I now ask what thickness of a film with (001) faces brings the band gap of MgO (rock salt) to 3.517 eV, allowing a tolerance of 0.020 eV. To find out, I carried out a series of PBE calculations in ABINIT 10.8.3. The available data are limited to the settings 4.2, 8.5, 12.7 and 17 Å.

At 12.7 Å, the starting point, the result is 3.614 eV.
As the value is too high and its dependence on the setting is not yet known, I made a second run at 8.5 Å. It gives 3.529 eV.
With this result inside the tolerance, no further runs are needed. The search took two runs.